A crystal with a volume per atom of 13.5 Å³, within 0.7 Å³, was searched for among 14 crystals that contain vanadium. To this end, the volume per atom was computed with VASP, using PBE, for one candidate at a time. The mean atomic mass of each candidate, which is already known, is listed in the following table.

```
candidate   structure  mean atomic mass (u)
Ta3V7P6         P-62m                  67.8
Sc11VAs4P4       P4/m                  48.5
VGaO4            Cmmm                  30.8
MgVP2        P6_3/mmc                  34.3
VAuPtSi3       Pmc2_1                  87.9
Dy3V4Ni9C2     P6/mmm                  69.1
Sm3VBi5      P6_3/mcm                 171.9
VFe         CsCl type                  53.4
Sm2VW3       P6_3/mmc                 150.5
VCoP             Pnma                  46.9
Nb2VGe2        P4/mbm                  76.4
V2H          I4_1/amd                  34.3
Rb3VSe4         I-42m                  77.9
V3Ni            Pm-3n                  52.9
```

The choice of the next candidate was based on earlier results for crystals that contain vanadium, according to which a higher mean atomic mass is mostly accompanied by a larger volume per atom.

The search was started with Rb3VSe4, giving 45.0 Å³. The value being above the target, the next candidate was VGaO4, which has a lower mean atomic mass (30.8 u). It gave 10.3 Å³. The value being below the target, the next candidate was VCoP, which has a higher mean atomic mass (46.9 u). It gave 11.4 Å³. According to a linear estimate, the target corresponded to a mean atomic mass of about 77.6 u. The next candidate was Nb2VGe2 (76.4 u), which gave 16.2 Å³. A straight line through the last two results put the target at a mean atomic mass of about 59.8 u. Of the candidates left, VFe came nearest, at 53.4 u, and gave 11.9 Å³. Fitting a straight line to the last two results pointed to a mean atomic mass of about 62.0 u. Next was Ta3V7P6, with 67.8 u, the nearest available. Result: 13.4 Å³. Since this result lies within the tolerance, the search was concluded with this crystal.